The aim here is to find the thickness of a film with (11-20) faces that gives InNiCu (P3m1) a work function of 4.395 eV within 0.020 eV. All calculations were done with PBE in GPAW. Only 4.2, 6.3, 8.4 and 10.6 Å can be used as settings.

The first run, at 4.2 Å, gives 3.995 eV. The value from the first run, taken at an end of the range, was too low. The settings left to try all lie on the same side of it. Of these, 8.4 Å is next, with a result of 4.444 eV. With the target between the values at 4.2 Å and 8.4 Å, I chose 6.3 Å, which lies between these settings, and obtained 4.401 eV. This is within the tolerance of the target, so I stopped the search here.